Finding the strain along [100] under uniaxial stress that gives Cu2SnS3 (Cm) a target volume per atom

We look for the strain along [100] under uniaxial stress at which Cu2SnS3 (Cm) has a volume per atom of 19.690 Å³, within 0.010 Å³, and run PBEsol calculations in VASP 6.6.1 to find it. For this question, the data set offers runs at -2, -1, 0, +1 and +2 % and nowhere else.

Starting at −2 %, the calculation gives 19.538 Å³. Because the value is too low and stretching a crystal usually gives it more volume, the search chooses −1 % next. That run returns 19.590 Å³. A straight line through the last two runs reaches the target at about +0.9 %. The nearest available setting is +1 %, which gives 19.687 Å³. At +1 %, with 19.687 Å³, the search reaches its target of 19.690 Å³. It takes three runs.